Target density of BaCaTi2O6 (P4/mmm) by varying the biaxial strain in the (110) plane

Using LAMMPS and rigid-ion Morse, we sought the biaxial strain in the (110) plane at which the density of BaCaTi2O6 (P4/mmm) comes to 5.11 g/cm³, with a tolerance of 0.01 g/cm³. No setting other than -2.4, -1.6, -0.8 and 0 % can be run.

At 0 %, the starting value is 5.06 g/cm³.

With the value too low and given that stretching a crystal usually lowers its density, the search continues at -0.8 %: 5.12 g/cm³. That matches 5.11 g/cm³ within tolerance, so the search stops here, after two runs.